Task: among 13 crystals that contain molybdenum, find one with a Young's modulus of 495.8 GPa ± 20.0 GPa. Each candidate is calculated separately with PET-OMat-S in UPET 0.3.1. Previous calculations provide the volume per atom for each candidate, shown in the table.

```
candidate	structure	volume per atom (Å³)
Zr3Mo2N5	R-3m	11.3
TiTa8NbMo2	P-1	17.7
Ta2W2Mo	Cm	16.8
TaCo2Mo	Cmmm	13.5
WMoN2	Pnnm	10.1
TiCo2Mo	Heusler	13.5
ZrWMo2N4	P-3m1	10.6
NbMo5N6	C2/m	10.2
CrAl8Mo	C2/m	15.0
TiNi4Mo	C2/m	12.3
CoRu2Mo	P-6m2	13.6
TiCr2Mo	Heusler	13.7
Ta2NbMo3	P4/mmm	16.9
```

In earlier results for crystals that contain molybdenum, volumes per atom and Young's moduli mostly move in opposite directions: a larger volume per atom, a lower Young's modulus. The selection follows this trend.

Starting with TaCo2Mo, the Young's modulus comes out at 201.7 GPa. Below the target. Next is WMoN2, whose volume per atom is smaller at 10.1 Å³, with a result of 551.2 GPa. A straight line through the last two results puts the target at a volume per atom of about 10.6 Å³. Nearest among the rest is ZrWMo2N4 (10.6 Å³), which gives 498.6 GPa. This is the crystal that was looked for. Total: three runs.